I went looking among 13 crystals of space group P2_1/c for one with a minimum direct gap of 1.3 eV (tolerance 0.1 eV), running VASP 6.6.1 with PBE+D3(BJ) on one candidate after another. The table below lists the mean nearest-neighbour distance of each candidate, which I took from earlier calculations.

```
candidate  mean nearest-neighbour distance (Å)
ZrSe2                                     2.68
InTeI                                     2.90
Se3Cl2                                    2.32
AgSb2                                     2.73
ScH3O3                                    1.15
S3Cl2                                     2.10
InH3O3                                    1.16
SiS2                                      2.14
Te3Cl2                                    2.61
BiTeI                                     3.01
Sn5O6                                     2.09
K2GeBr6                                   2.70
HfSe2                                     2.66
```

I chose with one rule in mind: for crystals of space group P2_1/c, earlier results show the mean nearest-neighbour distance and the minimum direct gap mostly move in opposite directions, so a larger mean nearest-neighbour distance points to a smaller minimum direct gap.

1. I began with InTeI and found a minimum direct gap of 1.0 eV.
2. Too low. Next I took AgSb2, whose mean nearest-neighbour distance is smaller (2.73 Å), and got 0.6 eV.
3. The result for AgSb2 moved away from the target, against the rule of thumb, so the mean nearest-neighbour distance clearly isn't all that counts. I carried on with the search. As the last result was too low, the search moved to a smaller mean nearest-neighbour distance and took Te3Cl2 (2.61 Å), giving 1.3 eV.

So this one fits, and I did not need to look further.